At which biaxial strain in the (0001) plane does WMoS4 (P-6m2) have a density of 6.196 g/cm³, to within 0.020 g/cm³? We address this with MACE-MPA-0+D3(BJ) calculations in MACE. Only the settings -2.4, -1.2, 0, +1.2 and +2.4 % were available for the runs.

The first run, at 0 %, gives 6.319 g/cm³.

The result so far is too high. It is known that stretching a crystal usually lowers its density. The next run therefore uses +1.2 %. It gives 6.206 g/cm³.

This value meets the target of 6.196 g/cm³ within the tolerance. The search is complete.